At which biaxial strain in the (001) plane does the in-plane stress of Sr2TiNbO6 (I4/m) come to -10.64 GPa, within 1.00 GPa? Calculations with PBEsol in VASP answer this. No values are stored for settings other than -3, -1.5, +1.5 and +3 %.

The first run, at +1.5 %, gives 4.83 GPa. The value so far is too high. Since more stretching needs more tensile stress, the next run uses -1.5 %, which gives -5.11 GPa. A linear estimate from the previous two runs gives about -3.2 %. Next comes -3 %, the nearest available setting, with -10.46 GPa. With the target of -10.64 GPa met within the tolerance, the search ends.

In the order in which they were made, the runs described above are as follows.

```
strain (%)  in-plane stress (GPa)
1.5                          4.83
-1.5                        -5.11
-3                         -10.46
```